Calculations with PBE, performed in Quantum ESPRESSO, were used to establish at which pressure the maximum atomic spin moment of Mn3AlC (Pm-3m) came to 1.21 μB within a tolerance of 0.01 μB. No settings other than 0, 2.5, 5 and 10 GPa could be used for the runs.

The search began at 0 GPa, where the result was 1.24 μB. Because the opening run sat at an extreme of the range and its result exceeded the target, the search continued from the one side left open. Setting 5 GPa was tried next and yielded 1.19 μB. Drawing a straight line through the two most recent results gave an estimate of about 3.0 GPa. At 2.5 GPa, the nearest setting available, the value was 1.21 μB. This value satisfied the tolerance set for the target, and the search finished after three runs in total.